Among 11 crystals that contain beryllium, one with a density of 3.944 g/cm³, within 0.090 g/cm³, was searched for by calculating candidates one by one with PBE in VASP.

The mean atomic mass of each candidate is already known and listed below.

```
candidate,mean atomic mass (u)
MgBeO2 (P3m1),16
Zn2Be2SeS3 (P3m1),40
Mn2BeSeS2 (P3m1),44
MgBeCd2Te4 (Cm),96
Be2HgS3 (P6_3mc),52
BeO (P4_2/mnm),13
BeHgS2 (P4/mmm),68
Be4Se3S (P-43m),38
Be2InN2Cl (P-6m2),33
La2Be3As3P (Amm2),62
BeGa2P2S (P-6m2),40
```

For crystals that contain beryllium, earlier results indicate that the density is mostly higher where the mean atomic mass is higher. This served as a guide in the search.

The first candidate, BeGa2P2S, gives a density of 3.440 g/cm³. Being too low, the value calls for a higher mean atomic mass. For Be2HgS3, with 52 u, the result is 4.844 g/cm³. Following the linear estimate of about 44 u for the mean atomic mass, the next candidate was Mn2BeSeS2 (44 u), which yields 3.555 g/cm³. With the results in hand and the search rule applied, the wanted crystal is expected to have a mean atomic mass between 44 u and 52 u. Among the candidates not yet tried, none lies in that range, and the search therefore ends here. The closest value was found for Mn2BeSeS2, namely 3.555 g/cm³.